# Which pressure brings Re2WMoTe8 (Pm) to the set lattice parameter c

Target: a lattice parameter c of 12.869 Å for Re2WMoTe8 (Pm), within 0.040 Å, to be reached by adjusting the pressure. Runs use PBE+D3(BJ) in VASP 6.6.1. The settings open to us are limited to 0, 1.5, 3 and 6 GPa.

First run at 0 GPa gives 13.681 Å. Pressure usually shortens the lattice parameters. With the current value too high, that points to 3 GPa, which gives 13.142 Å. Not far enough yet. The next run, further along at 6 GPa, gives 12.869 Å. Close enough to 12.869 Å, and the search stops here.

Table of these runs, chronological:

<table>
<tr><th>pressure (GPa)</th><th>c (Å)</th></tr>
<tr><td>0</td><td>13.681</td></tr>
<tr><td>3</td><td>13.142</td></tr>
<tr><td>6</td><td>12.869</td></tr>
</table>